To find a crystal with a mean nearest-neighbour distance of 3.042 Å (tolerance 0.020 Å) among 12 crystals that contain sulfur, we calculated candidates individually with PET-MAD-S 1.6 in UPET.

Already known for all candidates, the mean atomic mass is shown below.

| candidate | structure | mean atomic mass (u) |
|---|---|---|
| Cu3AsS4 | I-42m | 49 |
| Zn8Cd2TeSeS8 | Pm | 61 |
| ZnCdHg4Te4S2 | P3m1 | 130 |
| ZnHg2SeS2 | Cm | 102 |
| Sn2TeS | Pm | 99 |
| Pb4Se3S | Imma | 137 |
| MgZn2SeS2 | P3m1 | 50 |
| GaCuTeS | Cc | 73 |
| AlPbS2F | P4/mmm | 63 |
| ZnHg3S4 | Amm2 | 99 |
| KMg2AsS | I-4m2 | 39 |
| Cd2TeS | P6_3mc | 96 |

In earlier results for crystals that contain sulfur, those with a higher mean atomic mass were mostly found to have a larger mean nearest-neighbour distance, and the candidates were selected accordingly.

We began with Zn8Cd2TeSeS8, whose mean nearest-neighbour distance comes out as 2.371 Å. Being too low, the value calls for a higher mean atomic mass. For Pb4Se3S, with 137 u, the result is 3.029 Å. No other candidates were needed, because this crystal meets the target of 3.042 Å within the tolerance.